**How we picked a crystal by its maximum gap near the Fermi level from point defects in crystals that contain silicon**

The search ran over 10 point defects in crystals that contain silicon, looking for a maximum gap near the Fermi level of 0.41 eV within 0.10 eV. Candidates were calculated one after another with PBE in VASP.

Earlier calculations had already given us the distance to the site's neighbours of all the candidates. They are listed here.

| candidate | crystal structure | defect | mean distance to neighbours (Å) |
|---|---|---|---|
| SiGe | I-4m2 | 16.7% As | 2.50 |
| Si3Sn2C5 | P3m1 | B-doped, cell of 30 atoms | 2.02 |
| TiSiN2O | Cm | 16.7% F | 1.94 |
| Si3GeC4 | P-43m | In-doped, cell of 32 atoms | 2.15 |
| SiSn3O8 | R-3 | N-doped, cell of 24 atoms | 2.05 |
| MnSiN2 | Pna2_1 | Ga-doped, cell of 32 atoms | 1.93 |
| TiSiO4 | F-43m | 12.5% Al | 1.75 |
| Si13Ge | R3m | 2.56% Sb | 2.60 |
| SiO2 | P3_121 | Ge-doped, cell of 27 atoms | 1.75 |
| SiC | P6_3mc | P-doped, +1.2% biaxial strain in the (0001) plane, cell of 32 atoms | 1.86 |

Earlier results for point defects in crystals that contain silicon showed that those with a larger distance to the site's neighbours mostly had a smaller maximum gap near the Fermi level. We used that to guide the choice.

The first candidate was TiSiN2O with 16.7% F, and its maximum gap near the Fermi level came out as 2.05 eV.

That was too high, so the next crystal had a larger distance to the site's neighbours. It was In-doped Si3GeC4, with 2.15 Å, and it gave 1.65 eV.

With the result above the target, we chose SiGe with 16.7% As, which had a larger distance to the site's neighbours at 2.50 Å, and got 0.35 eV.

That matched the target of 0.41 eV, and the search ended after three runs.